A search for a target exciton binding energy of CSO (R3m) by adjusting the pressure

For CSO (R3m), the pressure is varied until the exciton binding energy reaches 3.200 eV within 0.050 eV, with each run calculated by G0W0+BSE in VASP. The calculations used crystal structures that had been relaxed beforehand with HSE06+D3. The choice is limited to 0, 0.5, 1 and 2 GPa, because runs were possible only at these settings.

At 0 GPa, the first calculation gives 4.194 eV. With the first run at the limit of the range and its value too high, only the settings on the far side were left to try. 0.5 GPa came next and gave 3.845 eV.

The last two runs give a linear estimate of about 1.42 GPa. The nearest setting to this is 1 GPa, where the result is 3.622 eV. A linear estimate based on the last two runs points to about 1.95 GPa. We therefore run at 2 GPa, the closest available setting, and obtain 3.215 eV. The difference from the target is within the tolerance, and the search was complete after four runs.